For TaCo3 (Cu3Au type), I determine with PBEsol calculations in VASP 6.6.1 the biaxial strain in the (110) plane at which the strain normal to the plane comes to 1.0 % within 0.1 %. Calculations were feasible at -1.5, -0.75, +0.75 and +1.5 % and at no other setting.

I start at −0.75 % and obtain 0.5 %. At this point my result was too low. It is known that a crystal that is stretched in a plane usually gets thinner across it, so the next setting I chose was −1.5 %, and it yielded 1.0 %. This matches the target of 1.0 % within the tolerance, so I stopped the search after two runs.